The lattice parameter c of Al3Ni2 (P-3m1) is to be brought to 4.77 Å, with a tolerance of 0.01 Å, by varying the pressure. All values are obtained from LDA calculations in SIESTA. Only a limited set of settings is available for the calculations, namely 0, 2, 4 and 6 GPa.

At 4 GPa, the calculation yields 4.79 Å.

It is known that pressure usually shortens the lattice parameters. With the current value too high, the setting is therefore moved to 6 GPa, and 4.77 Å is obtained.

Since this lies within the tolerance, no further run is needed.